Finding the biaxial strain in the (0001) plane that gives SiC (R3m) the wanted strain normal to the plane

Let's find, for SiC (R3m), the biaxial strain in the (0001) plane at which the strain normal to the plane is 0.213 %, allowing 0.020 % either way. The calculations are done with PET-OMat-S in UPET 0.3.1. Before guessing, remember that the setting can only be -1, -0.5, +0.5 and +1 %, because those are the runs we are able to do.

Starting with +1 %, the result is -0.182 %.

With the value too low, and given that a crystal that is stretched in a plane usually gets thinner across it, the next setting to try is -0.5 %. It gives 0.100 %.

A straight line through the last two runs hits the target at about -1.10 %. The nearest available setting is -1 %, and there we get 0.206 %.

So we are within the tolerance of the target and can stop here.

Below is every run from the steps above, kept in the order they happened.

```
strain (%)  normal strain (%)
1                      -0.182
-0.5                    0.100
-1                      0.206
```